# Finding the share of P replaced by As for a target band gap in GaPO4 (P3_121)

We look for the share of P replaced by As at which GaPO4 (P3_121) has a band gap of 3.528 eV. A deviation of up to 0.060 eV is accepted. The calculations use PBEsol in the unnamed plane-wave code. Calculations are available only at 0, 33.3, 66.7 and 100 %.

The first setting tried is 0 %. The calculation gives 4.571 eV. With the starting setting at the edge of what is available and its result above the target, the search can only proceed in one direction. It moves to 66.7 %, where the calculation returns 3.486 eV. The result falls inside the tolerance. The search is complete. Between the runs, the value would be exactly 3.528 eV at about 64.1 %, by interpolation.